A crystal with a target formation energy among crystals that contain zirconium

I looked for a crystal among 13 crystals that contain zirconium with a formation energy of -1.8756 eV/atom within 0.1000 eV/atom, calculating one candidate at a time with PBEsol in VASP.

Each candidate's mean atomic mass is known beforehand and listed here.

| candidate | structure | mean atomic mass (u) |
|---|---|---|
| Ce3ZrO8 | C2/c | 53.30 |
| MgZrInC | P-6m2 | 60.59 |
| ScZr2InN4 | Cmmm | 49.78 |
| Zr5AlSiC3 | R3m | 54.72 |
| ZrNbSn2O8 | P-4m2 | 45.80 |
| Zr2TaMoSi4 | Pmm2 | 71.46 |
| Zr3CuAu3Pb2 | P-62m | 149.17 |
| ZrW2O8 | C2/m | 53.35 |
| ZrHf3O8 | Cm | 62.89 |
| Zr2HfSiO8 | P2/m | 43.08 |
| Zr2FePbO6 | P4/mmm | 54.15 |
| Zr3Hf2TiN4 | Cm | 73.45 |
| Zr2TaNbC2N2 | Pm | 63.54 |

In earlier results for crystals that contain zirconium, the formation energy was mostly higher where the mean atomic mass was higher. I took this as the guide for the search.

For Zr2TaNbC2N2, the first candidate, the result is -1.2378 eV/atom. Too high. I moved to a lower mean atomic mass with ScZr2InN4 (49.78 u), which gives -1.3830 eV/atom. The value is too high, so a lower mean atomic mass is needed. Zr2HfSiO8, at 43.08 u, gives -3.2475 eV/atom. A linear estimate through the last two results puts the mean atomic mass at about 48.01 u. The nearest remaining crystal, ZrNbSn2O8 at 45.80 u, gives -2.3449 eV/atom. The search is finished without a match. Going by the results so far and the rule that guided the search, the mean atomic mass of the wanted crystal should lie between 45.80 u and 49.78 u, and none of the untried candidates lies in that range. The closest result was that of ZrNbSn2O8, at -2.3449 eV/atom. This took four runs in total.